At which share of N replaced by P does the transverse speed of sound of YN (rock salt) reach 3.585 km/s, within 0.030 km/s? We answer this with PET-OMat-S calculations in UPET. Calculations can be done at 0, 25, 50, 75 and 100 % only, which sets the resolution of the answer.

The first run, at 75 %, gives 3.648 km/s. The first value is too high, and one point gives no direction. The run at 25 % returns 4.071 km/s. Reversing direction, the run at 100 % returns 3.575 km/s. With this, the target is met and the search is complete.